**Which of the crystals that contain oxygen has the band gap we want**

Which of these 11 crystals that contain oxygen has a band gap of 3.39 eV, within 0.10 eV? We find out by running LDA in SIESTA on one candidate at a time.

We know the formation energy of every candidate from earlier calculations. The table shows them.

| candidate | formation energy (eV/atom) |
|---|---|
| WSnO5 (Pmn2_1) | -2.139 |
| GaCu2BiO4 (P-3m1) | -1.168 |
| BiSb3Br4O4 (I4mm) | -1.427 |
| CuSnO2 (I4mm) | -1.078 |
| Ba3CaZr4O12 (P-42m) | -3.755 |
| TiWO5 (I4mm) | -2.708 |
| Sr2TaInO6 (Fm-3m) | -3.104 |
| BaZr2PbO6 (Amm2) | -3.346 |
| Sc2TaNbO8 (P2) | -3.694 |
| Ba3Sc2O5F2 (I4/mmm) | -3.885 |
| AlGa2Ag3O6 (C2/m) | -1.856 |

We lean on a trend from earlier results. In crystals that contain oxygen, the ones with a higher formation energy mostly show a smaller band gap, and that tells us where to look. Our first calculation, for CuSnO2, gives a band gap of 0.00 eV. The result is below the target, so we go for a lower formation energy. With BaZr2PbO6, at -3.346 eV/atom, we get 3.34 eV. That is the one we want, so we stop the search after two runs.